We look for the share of Te replaced by S at which BeTe (zinc blende) has a volume per atom of 19.71 Å³. A deviation of up to 0.40 Å³ is accepted. The calculations use PET-OMAD-S in UPET. We can run calculations at the following settings only: 0, 25, 50, 75 and 100 %.

The search starts at 50 %. The result is 17.94 Å³. This is too low. With one run, the right direction is unknown. The second run uses 75 %. Its result is 16.03 Å³. A linear estimate from the last two runs puts the target near 27 %. The closest setting that can be used is 25 %. The run there gives 19.97 Å³. This value is close enough to 19.71 Å³. The search ends after three runs.